Finding the uniaxial strain along z at which CdS (wurtzite) reaches a chosen pressure

The question here is at which uniaxial strain along z the pressure of CdS (wurtzite) reaches -1.1 GPa, within 0.1 GPa. Calculations with LDA in the unnamed plane-wave code answer it. One thing to be aware of is that the setting cannot be varied freely. Runs are possible at +0.6, +1.2, +1.8, +2.4 and +3 % and at no other values.

I started at +2.4 %, which gives -1.6 GPa. The current result is too low, and stretching a crystal lowers the pressure in it. Putting those two together, the next setting to try was +1.2 %. It gave -0.8 GPa. A straight line through the last two runs reaches the target at about +1.65 %. The nearest setting available is +1.8 %, which gives -1.2 GPa. That is close enough to -1.1 GPa, so no further runs were needed.